We look for the strain along [001] under uniaxial stress that brings the density of NiGe (Pnma) to 8.326 g/cm³, with a tolerance of 0.006 g/cm³. Each run uses r2SCAN+rVV10 in the unnamed plane-wave code. Only the settings -2, -1, 0, +1 and +2 % are available for runs.

At +1 %, the first calculation yields 8.262 g/cm³. The current value is too low. From physics we know that stretching a crystal usually lowers its density, so -1 % is the sensible next choice. It yields 8.324 g/cm³. With this result the search is complete.